The aim here is to find the strain along [0001] under uniaxial stress that gives Rb3BrCl2 (P-6m2) a volume per atom of 38.9 Å³ within 0.1 Å³. All calculations were done with PBE in VASP 6.6.1. Only -2.4, -1.2, 0, +1.2 and +2.4 % can be used as settings.

At 0 %, the first calculation yields 39.4 Å³. At this point the result was too high. It is known that stretching a crystal usually gives it more volume, so the next run used -2.4 % and gave 38.9 Å³. The value is within the tolerance, so the search was complete after two runs.